## Finding a wanted shear modulus among crystals of space group Cmmm that contain tungsten

Among 13 crystals of space group Cmmm that contain tungsten, one is sought whose shear modulus equals 67 GPa within 5 GPa. Each candidate is calculated in turn with PET-OMAD-S in UPET 0.3.1. Earlier calculations give the volume per atom of each candidate, as listed in the following table.

```json
[
  {"candidate": "WSiGe", "volume per atom (Å³)": 14.145},
  {"candidate": "HfW3Si8", "volume per atom (Å³)": 13.929},
  {"candidate": "NbWO4", "volume per atom (Å³)": 11.326},
  {"candidate": "TaNbW2Si8", "volume per atom (Å³)": 13.871},
  {"candidate": "W2MoS6O3", "volume per atom (Å³)": 22.512},
  {"candidate": "WSi3O8", "volume per atom (Å³)": 8.757},
  {"candidate": "ScWO4", "volume per atom (Å³)": 11.495},
  {"candidate": "HfWS4", "volume per atom (Å³)": 19.897},
  {"candidate": "VWO4", "volume per atom (Å³)": 10.268},
  {"candidate": "TaWO4", "volume per atom (Å³)": 11.323},
  {"candidate": "VWSi4", "volume per atom (Å³)": 12.984},
  {"candidate": "Ta3WS8", "volume per atom (Å³)": 19.119},
  {"candidate": "Ta2NbW3", "volume per atom (Å³)": 16.524}
]
```

For crystals of space group Cmmm that contain tungsten, earlier results show a general trend: where the volume per atom is larger, the shear modulus is mostly lower. This trend guides the choice.

The first calculation is made for WSiGe and yields 153 GPa. Because the last result is too high, the search moves to a crystal with a larger volume per atom, namely W2MoS6O3 (22.512 Å³). The result is 62 GPa. This crystal meets the target of 67 GPa within the tolerance, and the search ends after two runs.